### A search among crystals that contain phosphorus for a given shear modulus

Which of 13 crystals that contain phosphorus has a shear modulus of 26 GPa, within 1 GPa? The shear modulus is calculated with MACE-MPA-0 in MACE, one candidate at a time.

Values of formation energy for all candidates are available from previous calculations:

| candidate | structure | formation energy (eV/atom) |
|---|---|---|
| AlGa7As7P | Cm | -0.3769 |
| MgAgP | Pnma | -0.2812 |
| GaIn3P4 | P-43m | -0.2678 |
| Cu4AsP | P4mm | 0.0170 |
| Al3GaIn4P8 | P3m1 | -0.3778 |
| InB3P4 | P-4m2 | -0.1626 |
| Al4InAs2P3 | Imm2 | -0.4945 |
| BaNaCePO6 | F-43m | -2.6277 |
| In3AsPN | P3m1 | 0.0064 |
| Al6Sb2As3P | P3m1 | -0.1491 |
| Zn3AsP | Pmm2 | -0.1119 |
| Mo2AsP | Pmn2_1 | -0.4438 |
| SnSbPS6 | R3 | -0.0806 |

Among crystals that contain phosphorus, those with a higher formation energy have mostly had a lower shear modulus in earlier results, and the search uses this as a guide.

For BaNaCePO6, the first candidate, the shear modulus comes out as 45 GPa. This is above the target, so the next candidate has a higher formation energy: Al4InAs2P3, with a formation energy of -0.4945 eV/atom. It gives 38 GPa. With the result too high, the search turns to a higher formation energy. InB3P4, with -0.1626 eV/atom, gives 42 GPa. The result of InB3P4 did not follow the working rule and moved away from the target. Other factors besides the formation energy are involved, and further candidates are calculated. With the result too high, the search turns to a higher formation energy. In3AsPN, with 0.0064 eV/atom, gives 26 GPa. The search ends here, since this crystal meets the target within the tolerance.